# Screening crystals that contain gallium by elastic constant C11

Among 14 crystals that contain gallium, we seek one whose elastic constant C11 is 347 GPa within 10 GPa, calculating candidates one by one with SevenNet-0+D3(BJ) in SevenNet. For each candidate the volume per atom has been computed before, and the results are set out here.

| candidate | structure | volume per atom (Å³) |
|---|---|---|
| Ga4TeSe2S | P3m1 | 25.032 |
| Sc2GaInO6 | P-6m2 | 12.175 |
| AlGa4As4P | R3m | 22.279 |
| Ca3Ga2Cl2O5 | I4/mmm | 14.018 |
| ScGa6InN8 | R-3m | 10.139 |
| Mg2GaAgSe4 | I-42m | 25.346 |
| ScGa2InO6 | R3 | 11.083 |
| Ga8Se5S3 | P3m1 | 23.622 |
| AlGaIn2O6 | R-3 | 10.712 |
| Ga7InSe7S | P3m1 | 25.014 |
| AlGaCu2O4 | P-3m1 | 10.528 |
| Ga4TeSeS2 | R3m | 24.035 |
| AlGaBi2O6 | P-6m2 | 13.232 |
| MgZnGa4O8 | F-43m | 10.596 |

Among crystals that contain gallium, a larger volume per atom has generally gone together with a lower elastic constant C11 in earlier results. The search makes use of this.

First in line is AlGaBi2O6, with a calculated elastic constant C11 of 180 GPa. The next candidate, ScGa6InN8, has a smaller volume per atom, namely 10.139 Å³, since the last result was too low. Its value is 341 GPa. As the value lies within the tolerance of the target, this crystal is the one sought, found after two runs.